### Finding the biaxial strain in the (0001) plane at which ZnS (wurtzite) reaches a wanted density

This search targets a density of 3.97 g/cm³ (within 0.01 g/cm³) for ZnS (wurtzite), varying the biaxial strain in the (0001) plane. All runs use revPBE+D3(BJ) in SIESTA 5.4.2. Runs can be performed at 0, +1, +2 and +3 %, but not at any intermediate setting.

Our first run is at +3 % and gives 3.94 g/cm³. Given that stretching a crystal usually lowers its density, we step from a result that is too low to +2 %. There we find 3.99 g/cm³. We close the search with +2 % as the best setting, at 3.99 g/cm³, though it is outside the tolerance. The target of 3.97 g/cm³ lies between the results for the neighbours +2 % and +3 %, and a straight line between them meets it at about +2.4 %.